Calculations with PBE in VASP 6.6.1 seek the pressure at which the volume per atom of AlGaBN3 (P3m1) equals 9.355 Å³, within 0.010 Å³. Runs can be made at 0, 1.5, 3, 4.5 and 6 GPa only.

At 0 GPa, the first result is 9.481 Å³. So far the value was too high. The search moved to 1.5 GPa because pressure lowers the volume per atom. This run gave 9.415 Å³. The last two runs define a straight line. It meets the target at about 2.9 GPa. The next run is at 3 GPa, the nearest setting. The result is 9.351 Å³. This is close enough to the target. The search took three runs in all.